Selecting from crystals of space group P3m1 that contain silicon by maximum zone-centre phonon frequency without LO shift

Which of 8 crystals of space group P3m1 that contain silicon has a maximum zone-centre phonon frequency without LO shift of 355 cm⁻¹, within 20 cm⁻¹? We calculate the maximum zone-centre phonon frequency without LO shift one candidate at a time with PBE in VASP. Earlier calculations give the mean nearest-neighbour distance of each candidate, listed below.

```
candidate  mean nearest-neighbour distance (Å)
SrZnAlSi2                                2.658
Si4SnC5                                  1.909
ZrSi5C6                                  1.920
MoSi3C4                                  1.912
ZnCo3Si5                                 2.314
HfSi5C6                                  1.921
ZrWSi                                    2.559
Si2GeC                                   2.048
```

Since earlier results for crystals of space group P3m1 that contain silicon mostly pair a larger mean nearest-neighbour distance with a lower maximum zone-centre phonon frequency without LO shift, we choose candidates accordingly. The first candidate is ZrSi5C6, with a maximum zone-centre phonon frequency without LO shift of 882 cm⁻¹. To bring the value down, the search moves to a larger mean nearest-neighbour distance and takes ZrWSi (2.559 Å), which gives 416 cm⁻¹. Fitting a straight line to the last two results gives a mean nearest-neighbour distance near 2.643 Å. Running SrZnAlSi2, at 2.658 Å, yields 350 cm⁻¹. The search ends here, since this crystal is the one that matches 355 cm⁻¹.